Aim of this experiment: find the biaxial strain in the (100) plane that brings the mean nearest-neighbour distance of Zr2NiPtSi4 (Pm) to 2.4854 Å (tolerance 0.0010 Å). Method: r2SCAN, as implemented in VASP. Each run must use one of the settings -1.5, 0, +1.5 and +3 %. Other settings are not available.

We start at +3 % and obtain 2.5135 Å. Known from physics: stretching a crystal usually moves its atoms apart. With the current value too high, the search moves to +1.5 % and obtains 2.5042 Å. Drawing a straight line through the last two results, we expect the target near -1.5 %. The closest setting we can use is -1.5 %. It gives 2.4853 Å. With this, the target of 2.4854 Å is met within the tolerance, and the search stops.